Using MACE with MACE-MPA-0, candidates from 10 crystals of space group R-3c that contain oxygen are calculated one by one until the elastic constant C33 matches 148 GPa within 10 GPa.

Earlier calculations give the volume per atom of each candidate, listed in the table below.

```
candidate  volume per atom (Å³)
TaCuO3                    11.38
NbCuO3                    11.58
AlInO3                    10.25
Na3AgO2                   16.34
LiAsO3                    11.70
HgGeO3                    11.36
ZnSiO3                    11.22
LaAlO3                    11.17
Al2O3                      8.74
ScTiO3                    10.95
```

Earlier results for crystals of space group R-3c that contain oxygen show that those with a larger volume per atom mostly have a lower elastic constant C33, and this guides the choice.

1. We start with LiAsO3. Its elastic constant C33 comes out as 41 GPa.
2. Too low. A smaller volume per atom is needed, so AlInO3 (10.25 Å³) is next, giving 262 GPa.
3. Next, a linear estimate from the last two results gives a volume per atom of about 11.00 Å³, so ScTiO3 (10.95 Å³) is calculated. It gives 112 GPa.

After three runs, the search stops without a match. The results so far and the rule behind the search say that the wanted crystal should have a volume per atom between 10.25 Å³ and 10.95 Å³. None of the untried candidates falls in that range. The closest result was that of ScTiO3, with 112 GPa.